### A survey of crystals of three elements in pursuit of a target band gap

Among 10 crystals of three elements, the search is for a crystal with a band gap of 1.743 eV, allowing 0.070 eV. Each candidate's band gap is computed in turn with WC in FLEUR. All structures entered the calculations already relaxed, the relaxation having been done with PBEsol.

As a guide, the following table gives the mean atomic mass of each crystal, already known.

| candidate | mean atomic mass (u) |
|---|---|
| Ca2SeO (P4/mmm) | 43.8 |
| Ba2RuH6 (Fm-3m) | 42.4 |
| Al2RhIr (P3m1) | 87.3 |
| GeSnTe2 (C2) | 111.6 |
| Mg2TeS (R3m) | 52.1 |
| AgBiS2 (R-3m) | 95.2 |
| Sc2CuSn (F-43m) | 68.0 |
| Li4AsCl (R-3m) | 23.0 |
| Ni2ReSn (Heusler) | 105.6 |
| Ag5Br2Cl3 (Immm) | 80.6 |

In crystals of three elements, as earlier calculations show, a higher mean atomic mass mostly coincides with a smaller band gap. The search takes this tendency as its guide. The first candidate is AgBiS2, whose band gap comes out as 0.335 eV. Too low, then. Moving to a lower mean atomic mass leads to Ba2RuH6 (42.4 u), for which the calculation returns 1.779 eV. That matches the target of 1.743 eV, so this crystal is the one being looked for.